Our question is which of 13 crystals of two elements has a volume per atom of 124.7 Å³, allowing a tolerance of 2.0 Å³. We calculate the volume per atom with PBE in VASP 6.6.1, one candidate after another. We already know the mean atomic mass for all candidates, and it is listed below.

```
candidate,structure,mean atomic mass (u)
Si6B,Fm-3m,25.62
Cs2Ba,antifluorite,134.38
ZnCl4,P6/mmm,41.44
Mg7Cl,Fm-3m,25.70
Sc2Cu3,P6/mmm,56.11
Co4F,Im-3m,50.95
SiB,Cmmm,19.45
SrSi3,P6_3/mmc,42.97
AlAs3,Pm-3n,62.94
NiGe3,P2_1,69.15
Al11Cu5,C2,38.41
ErCl,CsCl type,101.35
Tl2Se,rutile,162.58
```

To choose among the candidates, we rely on earlier results for crystals of two elements. In those, a higher mean atomic mass has mostly been accompanied by a larger volume per atom.

1. A first calculation for ZnCl4 gives 49.6 Å³.
2. The result is too low. Following our rule, we turn to Cs2Ba, which has a higher mean atomic mass of 134.38 u, and obtain 124.5 Å³.

So this is the crystal we were looking for, with a result close enough to 124.7 Å³. The search took two runs.